The question is at which biaxial strain in the (0001) plane the strain normal to the plane of Os (hcp) reaches 0.7 %, within 0.1 %. Calculations with PBEsol in ABINIT 10.8.3 answer it. Calculations can be performed at -1.6, -0.8, +0.8 and +1.6 % and at no other setting.

The first run is made at +0.8 %. It gives -0.4 %. The last result was too low. It follows from physics that a crystal that is stretched in a plane usually gets thinner across it. The search accordingly proceeds to -0.8 %. The run gives 0.4 %. The last two results define a straight line. It meets the target near -1.40 %. The next run is at -1.6 %, the nearest available setting, and gives 0.7 %. The target of 0.7 % is met within the tolerance. The search stops here.